Which of the crystals of space group P4/mmm that contain oxygen had the wanted band gap

To find which of 10 crystals of space group P4/mmm that contain oxygen reached a band gap of 3.02 eV, within 0.10 eV, candidates were calculated singly with TPSS in VASP. The formation energy of the candidates had been calculated before, and the values appear in the table below.

| candidate | formation energy (eV/atom) |
|---|---|
| Ba2TaInO6 | −2.69 |
| BaTaAsO2 | −1.85 |
| Sr3Ti2SnO9 | −2.90 |
| Sr3Zr2SnO9 | −2.98 |
| Ba2LaTaO6 | −2.89 |
| BaTaNO2 | −2.37 |
| Sr2TiIrO6 | −2.43 |
| Sr3Hf2SnO9 | −3.05 |
| Ca2ZrPbO6 | −2.37 |
| Cs2BaV4O12 | −2.47 |

Previous calculations on crystals of space group P4/mmm that contain oxygen had shown a tendency for the band gap to be smaller when the formation energy was higher. That tendency guided which candidate came next.

First came Ba2TaInO6, and its band gap turned out to be 0.72 eV. That was too low, so the next candidate had a lower formation energy: Sr3Hf2SnO9, with −3.05 eV/atom. It gave 3.01 eV. With that result, the search had found its crystal after two runs.